Which of 13 crystals that contain boron has a maximum zone-centre phonon frequency without LO shift of 588.5 cm⁻¹, within 20.0 cm⁻¹? The maximum zone-centre phonon frequency without LO shift is calculated for one candidate at a time, with PBE in CP2K. The mean nearest-neighbour distance of each candidate, known from earlier calculations, is listed in the following table.

```
candidate         mean nearest-neighbour distance (Å)
ScBN2 (P4/mmm)                                   2.11
BAs (wurtzite)                                   2.08
TiB2 (P6/mmm)                                    1.96
HfB2 (P6/mmm)                                    2.05
AlB2AsP2 (I-4m2)                                 2.10
B2TeS2 (I4_1md)                                  2.02
BSbP2 (P3m1)                                     2.17
ZrB2 (P6/mmm)                                    2.07
LaScB2O6 (R-3)                                   1.57
BN (wurtzite)                                    1.57
B2SbAs (P-4m2)                                   2.16
BN (zinc blende)                                 1.57
Sc3InB (Pm-3m)                                   2.54
```

A trend known from earlier results for crystals that contain boron was used: a larger mean nearest-neighbour distance mostly goes with a lower maximum zone-centre phonon frequency without LO shift. For the first candidate, BN (wurtzite), a value of 1115.7 cm⁻¹ is found. Since the value is too high, a candidate with a larger mean nearest-neighbour distance is chosen. B2SbAs (2.16 Å) gives 654.0 cm⁻¹. A straight line through the last two results puts the target at a mean nearest-neighbour distance of about 2.24 Å. Of the remaining candidates, BSbP2 comes closest with 2.17 Å, and it gives 617.2 cm⁻¹. A crystal with a larger mean nearest-neighbour distance is required, as the last value is too high. Sc3InB, whose mean nearest-neighbour distance is 2.54 Å, yields 436.4 cm⁻¹. For the mean nearest-neighbour distance, the data obtained so far and the rule guiding the search place the wanted crystal between 2.17 Å and 2.54 Å. No untried candidate is found in this range, and the search is therefore closed without a match. Across four runs, the result nearest to 588.5 cm⁻¹ was recorded for BSbP2, at 617.2 cm⁻¹.